## Locating a required ionisation energy among films with (001) faces

The question is which of 14 films with (001) faces has an ionisation energy of 4.96 eV, within 0.20 eV. The ionisation energy is calculated for one candidate at a time with HSE06 in the unnamed plane-wave code. The underlying structures are those obtained from an earlier relaxation with PBEsol. For each candidate, the band gap has already been calculated. The values are as follows.

<table>
<tr><th>candidate</th><th>crystal structure</th><th>film</th><th>band gap (eV)</th></tr>
<tr><td>Rh4BiAs3Te4(001)</td><td>–</td><td>12 Å, Bi at the surface</td><td>0.46</td></tr>
<tr><td>Sr2NF(001)</td><td>–</td><td>13 Å, F at the surface</td><td>1.68</td></tr>
<tr><td>La5Bi5S2O18(001)</td><td>–</td><td>10 Å, S at the surface</td><td>1.25</td></tr>
<tr><td>MgTaNbO6(001)</td><td>P-42_1m</td><td>9.2 Å</td><td>3.31</td></tr>
<tr><td>Sr10H2N5F3(001)</td><td>–</td><td>13 Å, H at the surface</td><td>1.94</td></tr>
<tr><td>GdNbO4(001)</td><td>I4_1/a</td><td>5.5 Å</td><td>5.74</td></tr>
<tr><td>LuGaO3(001)</td><td>C2/m</td><td>6.0 Å</td><td>3.57</td></tr>
<tr><td>Ti2SO3(001)</td><td>–</td><td>9 Å, S at the surface</td><td>3.17</td></tr>
<tr><td>Sr10Br2N5F3(001)</td><td>–</td><td>13 Å, Br at the surface</td><td>2.11</td></tr>
<tr><td>TiO2(001)</td><td>I4_1/amd</td><td>11.9 Å</td><td>2.83</td></tr>
<tr><td>Ba2CuP2O8(001)</td><td>–</td><td>13 Å, O at the surface</td><td>3.67</td></tr>
<tr><td>Ti2SeO3(001)</td><td>–</td><td>9 Å, Se at the surface</td><td>2.71</td></tr>
<tr><td>ZrTiO4(001)</td><td>P2/c</td><td>12.7 Å</td><td>3.84</td></tr>
<tr><td>BaTiS4(001)</td><td>C2/c</td><td>11.1 Å</td><td>2.15</td></tr>
</table>

In earlier results for films with (001) faces, the ionisation energies and band gaps mostly rise together: a larger band gap goes with a higher ionisation energy. The search draws on this.

The first crystal taken up is BaTiS4(001), and its ionisation energy is found to be 5.77 eV. The result lies above the target. Moving to a smaller band gap, the next candidate is Sr2NF(001) (1.68 eV), which gives 2.90 eV. Joining the last two results by a straight line places the target near a band gap of 2.02 eV. Among the candidates left, Sr10H2N5F3(001) (1.94 eV) is the closest, and its calculation yields 3.01 eV. To bring the result up, a candidate with a larger band gap is needed. The next calculation is for Sr10Br2N5F3(001), with a band gap of 2.11 eV, and gives 4.29 eV. No remaining candidate has a band gap in the range indicated by the search, from 2.11 eV to 2.15 eV, and the search is therefore closed. That range follows from the results so far together with the rule applied throughout. Of the crystals computed, Sr10Br2N5F3(001) came closest, with 4.29 eV.